My target is a phonon-limited resistivity at 300 K of 10.1 μΩ cm for TiC (rock salt), with a tolerance of 0.1 μΩ cm. I vary the pressure and calculate each setting with r2SCAN in the unnamed code. For this question I am limited to the settings 0, 3, 6 and 9 GPa, and I cannot place runs between them.

My first calculation was at 0 GPa. The result is 11.8 μΩ cm. Since the first value, taken at one end of the available settings, was too high, the remaining candidates all lie on a single side. Next comes 6 GPa, and it gives 10.7 μΩ cm. Drawing a straight line through the last two results, I estimate the target at roughly 9.3 GPa. I ran the closest available setting, 9 GPa, and got 10.1 μΩ cm. This is within the tolerance, so I stopped the search after three runs.